Goal: a density of 8.11 g/cm³ for LiTa2AgO6 (Cmmm), within 0.03 g/cm³, by varying the pressure. All runs use PBE in VASP. The available settings are 0, 3, 6 and 12 GPa. Runs at other settings are not possible.

The search starts at 0 GPa with a result of 7.84 g/cm³. It is known that pressure raises the density. As the value so far is too low, 3 GPa is chosen next and yields 7.99 g/cm³.

Drawing a straight line through the last two runs puts the target at about 5.4 GPa. The run at 6 GPa, nearest to it, gives 8.13 g/cm³. That is close enough to 8.11 g/cm³, and no further runs are made.